# Worked exercise: finding the biaxial strain in the (100) plane that gives HfSeS (P2/m) a chosen mean nearest-neighbour distance

We want the biaxial strain in the (100) plane at which HfSeS (P2/m) has a mean nearest-neighbour distance of 2.5897 Å. A deviation of up to 0.0008 Å is acceptable. The calculations use PBE+D3(BJ) in GPAW. The calculations are limited to the settings 0, +0.75, +1.5 and +2.25 %.

Step 1: run at 0 %. The value is 2.5846 Å. The value so far is too low. We know that stretching a crystal usually moves its atoms apart. This tells us which side to search. The next setting is +0.75 %, and it gives 2.5902 Å.

The value matches the target within the tolerance. The search is complete after two runs. The exact target of 2.5897 Å would correspond, by interpolation, to about +0.683 %.